At what pressure does AlGaSe3 (C2/m) reach a lattice parameter c of 7.4399 Å, to within 0.0040 Å? Calculations with PBE in VASP answer this. Only the settings 0, 0.5, 1 and 2 GPa are available for runs.

A first calculation at 1 GPa yields 7.4202 Å. So far the result is too low, and we know that pressure usually shortens the lattice parameters. That points to 0 GPa as the next setting. It gives 7.4606 Å. Drawing a straight line through the last two results puts the target at roughly 0.51 GPa. We therefore run at 0.5 GPa, the closest setting available, and get 7.4403 Å. That is close enough to the target of 7.4399 Å, and the search stops after three runs.